Finding the biaxial strain in the (001) plane that gives HfSiGeN4 (Cm) the wanted band gap

The question is at which biaxial strain in the (001) plane the band gap of HfSiGeN4 (Cm) reaches 2.031 eV, within 0.010 eV. We answer it with r2SCAN calculations in VASP. We took the structures as relaxed with PBE and then ran the calculations on them. The set of possible runs is limited to -2.4, -1.2, 0, +1.2 and +2.4 %.

Starting at 0 %, the result is 1.965 eV.

That's too low, but one run doesn't tell us which way to go, so we try -1.2 % next. It gives 2.033 eV.

This is close enough to the target of 2.031 eV, and we can stop.

Interpolating between the runs, we'd hit exactly 2.031 eV at about -1.16 %.